Searching among crystals of space group Cmc2_1 for a prescribed refractive index

Among 11 crystals of space group Cmc2_1, we look for one whose refractive index comes to 2.268 within 0.040, calculating the refractive index with PBEsol in VASP 6.6.1 for one candidate after another.

Previous calculations have already established the band gap of the candidates, and these values are listed here.

| candidate | band gap (eV) |
|---|---|
| CsRbS3 | 1.367 |
| B2O3 | 8.369 |
| Si2As2O | 0.995 |
| Mg3TeSe2 | 2.372 |
| Li2GeO3 | 3.669 |
| Si2P2O | 1.252 |
| Li2SnO3 | 2.082 |
| Al2BN3 | 4.544 |
| Li2SiO3 | 5.154 |
| Si2N2O | 4.942 |
| Ti2N2O | 2.098 |

Earlier results for crystals of space group Cmc2_1 show that those with a larger band gap mostly have a lower refractive index. This guides the choice among the candidates.

For the first candidate, Al2BN3, the refractive index is found to be 2.182.

To raise the result, a crystal with a smaller band gap is chosen, namely Li2GeO3 at 3.669 eV, and it yields 1.750.

The result for Li2GeO3 departs from the target, against the rule of thumb, which makes clear that the band gap is not all that counts. The search proceeds nonetheless. Being too low, this points towards a smaller band gap. The candidate Si2P2O, with a band gap of 1.252 eV, gives 2.824.

The last two results, read as a straight line, place the target at a band gap of about 2.503 eV. This points to Mg3TeSe2, the nearest of the remaining candidates at 2.372 eV, which gives 2.257.

The value lies within the tolerance, so this is the crystal the search was meant to find.